**Choosing biaxial strain in the (0001) plane to set the mean nearest-neighbour distance of Si3N4 (P31c)**

Question: what biaxial strain in the (0001) plane gives Si3N4 (P31c) a mean nearest-neighbour distance of 1.7354 Å, within 0.0010 Å? The runs below use PBE as implemented in VASP 6.6.1. Runs are available at -1, 0, +1 and +2 % and at no other settings.

Run one, at 0 %: 1.7393 Å.

My current result is too high, and stretching a crystal usually moves its atoms apart. I therefore chose -1 % and obtained 1.7327 Å. I stop here without a hit. The target, 1.7354 Å, falls between the results for the adjacent settings -1 % and 0 %, and neither result is close enough. I record -1 % as the closest, with 1.7327 Å, and a linear estimate of about -0.6 % for the point where 1.7354 Å would be reached.